## Picking one of the crystals of space group P4/mmm by its Debye temperature

Which of 12 crystals of space group P4/mmm has a Debye temperature of 341 K, within 20 K? To find out, we calculate the Debye temperature for one candidate after another with PBEsol in Quantum ESPRESSO.

We start from the mean nearest-neighbour distance of each candidate, which earlier calculations provide, as shown in the following table.

```
candidate  mean nearest-neighbour distance (Å)
Al2CuIr                                   2.56
CaPbSe2                                   3.00
CaPbTe2                                   3.19
Ti2CN                                     2.12
CaPbS2                                    2.89
Hg2SeS                                    2.78
TiTa3C4                                   2.17
Ti2AlRu                                   2.68
Na2ICl                                    3.03
SrAgO2                                    2.23
NiIrSi4                                   2.37
BaSrCl4                                   3.04
```

Since earlier results for crystals of space group P4/mmm show that those with a larger mean nearest-neighbour distance mostly have a lower Debye temperature, we let the mean nearest-neighbour distance guide which candidate comes next. Starting with Hg2SeS, the Debye temperature is 187 K. Because the result is too low, we choose Al2CuIr next, whose mean nearest-neighbour distance of 2.56 Å is smaller. Its value is 408 K. A linear estimate based on the last two results points to a mean nearest-neighbour distance of about 2.63 Å. Among the candidates still open, Ti2AlRu (2.68 Å) is nearest, giving 394 K. The search ends here without a match. Going by the results so far and the rule that guided the search, the crystal we are after should have a mean nearest-neighbour distance between 2.68 Å and 2.78 Å, but none of the candidates we have not yet tried falls in that range. The closest result came from Ti2AlRu, at 394 K.